Target: a mean nearest-neighbour distance of 2.8497 Å ± 0.0010 Å for Ge2Bi2Se5 (single layer). Setting varied: biaxial strain in its plane. Method: TPSS in VASP. Runs are available only at -0.5, 0, +0.5 and +1 %.

Run 1 at 0 %: 2.8477 Å.

The current value is too low, and stretching a crystal usually moves its atoms apart. This points to +0.5 % as the next setting. It gives 2.8526 Å. The search ends without a match. Results for 0 % and +0.5 %, adjacent settings, lie on either side of 2.8497 Å, both outside the tolerance. The nearest is 0 % at 2.8477 Å. Interpolating linearly gives about +0.20 %.